Which of 10 crystals of two elements has a band gap of 0.49 eV, to within 0.10 eV? We calculate the band gap for one candidate at a time, using r2SCAN+SOC in VASP. The calculations were done on structures relaxed beforehand with a separate method, PBE. The mean atomic mass is already known for every candidate and is listed in the table below.

```
candidate    structure  mean atomic mass (u)
ZrC        zinc blende                  51.6
MgTe          wurtzite                  76.0
RbF          rock salt                  52.2
GeTe               R3m                 100.1
InP           wurtzite                  72.9
NbN            WC type                  53.5
HfN        zinc blende                  96.2
ZrHf           WC type                 134.9
GaSb       zinc blende                  95.7
GaSb          wurtzite                  95.7
```

Earlier results for crystals of two elements show that mean atomic mass and band gap mostly move in opposite directions, so that a higher mean atomic mass tends to go with a smaller value of band gap. We use this to guide the choice among the candidates. The first candidate is MgTe, and its band gap comes out as 2.79 eV. The value lies above the target, so the next candidate should have a higher mean atomic mass. We take GeTe, with 100.1 u, and obtain 0.55 eV. We have therefore found the crystal we were looking for, after two runs in total.